Finding the thickness of a film with (11-20) faces at which AlInSbAs (P3m1) reaches a target ionisation energy

We look for the thickness of a film with (11-20) faces at which AlInSbAs (P3m1) has an ionisation energy of 5.203 eV. A difference of 0.020 eV is allowed. The runs use PBEsol in GPAW 26.7.0. We did not relax the structures again. They had been relaxed with HSE06 before. We can only run the calculation at 4.3, 8.6, 13 and 17.3 Å. No other settings are available.

We start at 8.6 Å. The result is 4.993 eV. We are below the target. To find the direction, we also run at 13 Å. This gives 4.817 eV. The last step went the wrong way. So we go to the other side, to 4.3 Å. It gives 5.214 eV. The value matches 5.203 eV within the tolerance, and no further run is needed.